Search over biaxial strain in the (001) plane for a specified volume per atom of SnC (zinc blende)

The aim is to establish, by PBEsol calculations in GPAW, the biaxial strain in the (001) plane at which the volume per atom of SnC (zinc blende) equals 16.118 Å³ to within 0.040 Å³. Only the settings -1.5, 0, +1.5 and +3 % are available for calculation.

Starting at 0 %, the value obtained is 15.882 Å³. The value so far is too low. Since stretching a crystal usually gives it more volume, the next setting is +3 %, on the side this indicates. It gives 16.361 Å³. Drawing a straight line through the two most recent results puts the target near +1.5 %. At +1.5 %, the closest available setting, the result is 16.130 Å³. This is within tolerance of the target, so the search ends after three runs.